Finding the crystal among crystals that contain carbon with the wanted density

Which of these 11 crystals that contain carbon has a density of 5.2 g/cm³, within 0.3 g/cm³? We calculate the density one candidate at a time with r2SCAN in VASP.

Each candidate's mean atomic mass is known in advance, and the list is below.

```
candidate    structure  mean atomic mass (u)
ZrC           wurtzite                 51.62
Ta3NbC2         P2_1/m                109.96
Si5Sn2C           Cmm2                 48.73
TaSi3Ge2C2          Pm                 54.31
HfGeSnC           P3m1                 95.46
Al2AsCNO          R-3m                 28.48
Ti5C2N3           C2/m                 30.54
Hf4Nb2CN5        P-3m1                 81.82
HfTiCN            P3m1                 63.09
Ta3Nb3C2S4       P-3m1                 81.15
Si2Ge3SnPbC       Pmm2                 76.50
```

Among crystals that contain carbon, a higher mean atomic mass has mostly gone with a higher density in earlier results, so that is our guide here. We began with HfGeSnC, whose density comes out at 8.1 g/cm³. To bring the value down to the target, we chose a crystal with a lower mean atomic mass, namely Si2Ge3SnPbC at 76.50 u. The result is 5.7 g/cm³. That is too high, so we moved to a crystal with a lower mean atomic mass: HfTiCN, at 63.09 u. It gives 9.5 g/cm³. With HfTiCN, the value went the wrong way. So the mean atomic mass is only part of the picture, and we continue. To bring the value down to the target, we chose a crystal with a lower mean atomic mass, namely Al2AsCNO at 28.48 u. The result is 4.2 g/cm³. A linear estimate from the last two results points to a mean atomic mass near 35.01 u. The nearest remaining candidate is Ti5C2N3 (30.54 u), which gives 5.2 g/cm³. So this is the crystal we were looking for, and the search ends after five runs.